**Screening of crystals that contain silicon for a target volume per atom**

This section searches 13 crystals that contain silicon for a volume per atom of 11.4 Å³ within 0.5 Å³, calculating one candidate at a time with PET-MAD-S 1.6 in UPET 0.3.1.

The table below gives the known mean atomic mass of every candidate.

| candidate | structure | mean atomic mass (u) |
|---|---|---|
| Ni4SiGe | Pmn2_1 | 55.91 |
| NbSiC | P4/nmm | 44.33 |
| TiNbSi | P3m1 | 56.29 |
| Ti2CuAuSi4 | P-4m2 | 58.57 |
| Si4Ge3Sn | Pm | 56.12 |
| Y5Si3B | P6_3/mcm | 59.96 |
| Si3Ge4Pb | P-43m | 72.75 |
| TaWSi | Ima2 | 130.96 |
| Si2Ge3Pb | I-4m2 | 80.21 |
| WMoSi4 | Cmmm | 65.36 |
| Si7C5 | P3m1 | 21.39 |
| ZrRuSi | P-62m | 73.46 |
| Pd2SiGe | P2_1 | 78.39 |

Among crystals that contain silicon, a higher mean atomic mass has mostly gone with a larger volume per atom in earlier results, and the choice is made accordingly.

The first candidate is Si3Ge4Pb, whose volume per atom comes out as 23.7 Å³.

This is too high, so a crystal with a lower mean atomic mass is taken next: NbSiC, with a mean atomic mass of 44.33 u. It gives 12.0 Å³.

Being above the target, the result points to a crystal with a lower mean atomic mass. For Si7C5, with 21.39 u, the calculation gives 11.6 Å³.

The crystal sought has thereby been found, after three runs in total.